At what biaxial strain in the (001) plane does ZrHf2TiN4 (Cm) have an in-plane stress of -14.856 GPa, within 2.000 GPa? LDA runs in VASP are used to find out. At -3, -1.5, +1.5 and +3 % a run is possible, and at no other setting.

A first calculation at +3 % returns 15.902 GPa. Current value: too high. It is known that more stretching needs more tensile stress. Accordingly, +1.5 % comes next and gives 8.386 GPa. The last two results, joined by a straight line, point to about -3.1 %. At -3 %, the closest setting, the value is -19.776 GPa. Between -3 % and +1.5 % the value crosses the target. A run at -1.5 %, which lies between, gives -9.352 GPa. Between -3 % and -1.5 %, two neighbouring settings, the result passes -14.856 GPa. Neither is close enough. -3 % is nearest, with -19.776 GPa. By a straight line, the target would be reached at about -2.3 %.